# Finding the strain along [1-100] under uniaxial stress that gives AuPd (R-3m) a chosen density

The aim is to find the strain along [1-100] under uniaxial stress at which AuPd (R-3m) has a density of 15.08 g/cm³, within 0.01 g/cm³. Method: PBE in GPAW. Runs are possible only at the following settings: -1.2, 0, +1.2 and +2.4 %.

At +2.4 % the result is 14.95 g/cm³. The value so far is too low. Since stretching a crystal usually lowers its density, the next setting is +1.2 %. It gives 15.00 g/cm³. A straight line through the last two runs reaches the target at about -0.7 %. The nearest available setting is -1.2 %, which gives 15.08 g/cm³. That result is close enough to 15.08 g/cm³. The search stops after three runs.